The question was which of 11 crystals of space group C2 has a band gap of 6.7 eV, within 0.2 eV. We calculated the band gap for one candidate at a time with LAK in VASP 6.6.1. The structures used here had been relaxed beforehand with PBE.

The mean atomic mass was already known for every candidate and is listed below.

```
candidate,mean atomic mass (u)
Ti3Pb3S2O2,86.13
Zr2HfCN2,66.83
Na4SiCO6,19.00
LuScSi2O7,35.28
YScTa2O8,51.98
TiGe2O6,32.12
NaCrP2S7,32.85
Si2SnO6,30.10
TaNbN2,75.47
TaNbP2,83.95
Si2CO6,18.24
```

Earlier results for crystals of space group C2 showed that those with a higher mean atomic mass mostly have a smaller band gap. This guided the choice of candidates.

A first calculation for TiGe2O6 gave 4.6 eV. The result fell short of the target, so we went to Si2CO6, whose mean atomic mass of 18.24 u is lower. It gave 6.8 eV. This was the crystal we were looking for, so the search ended after two runs.